The target is a strain normal to the plane of 1.637 % for ZnGaInTe4 (I-4), within 0.100 %. The setting to vary is the biaxial strain in the (001) plane. Each run uses PBEsol in VASP. Only the following settings can be computed: -3, -1.5, +1.5 and +3 %.

The search begins at +1.5 %. This gives −0.614 %.
The value so far is too low. We know that a crystal that is stretched in a plane usually gets thinner across it. The next setting is therefore −1.5 %. It gives 0.754 %.
Draw a straight line through the last two points. It meets the target near −3.4 %. At −3 %, the closest setting, we get 1.616 %.
This is close enough. The search is complete after three runs.